Tuning the lattice parameter a of LiBC (P6_3/mmc) by pressure

For LiBC (P6_3/mmc), the aim is a lattice parameter a of 2.7295 Å within 0.0020 Å, reached by varying the pressure. The runs use PBEsol in VASP 6.6.1. Runs can be carried out at 0, 3, 6 and 12 GPa, and at no other setting.

The opening run is made at 0 GPa and gives 2.7404 Å.

Physical reasoning fixes the next step. The present value is too high, and pressure usually shortens the lattice parameters, so the search continues with 3 GPa, giving 2.7298 Å.

This satisfies the tolerance, which concludes the search.